Looking through crystals with the zinc-blende structure for a target band gap

This search goes through 12 crystals with the zinc-blende structure, calculating one band gap at a time with HSE06 in PySCF 2.15.1, until one comes within 0.1 eV of 1.9 eV. Note the two steps: the structures were relaxed with PBE, and the properties were calculated afterwards with a different method. Before the search begins, the mean atomic mass is known for every candidate. The table lists these values.

```
candidate  mean atomic mass (u)
GaN                       41.87
InSb                     118.29
AlP                       28.98
CdSe                      95.69
HgTe                     164.09
SiC                       20.05
BSb                       66.28
SnC                       65.36
ZnS                       48.72
LiCl                      21.20
CdTe                     120.00
SiSn                      73.40
```

In earlier results for crystals with the zinc-blende structure, the mean atomic mass and the band gap mostly move in opposite directions, so a higher mean atomic mass points to a smaller band gap. This guides the choice.

A first calculation for SiC gives 2.4 eV. Since the result is above the target, we look for a higher mean atomic mass. AlP, at 28.98 u, gives 2.4 eV. Too high. The next choice is GaN, with a higher mean atomic mass of 41.87 u, and it yields 2.6 eV. The result for GaN moved away from the target, against the rule of thumb. So the mean atomic mass is not all that counts. The search goes on. Since the result is above the target, we look for a higher mean atomic mass. SnC, at 65.36 u, gives 1.9 eV. The search ends here, as this crystal matches what we were looking for.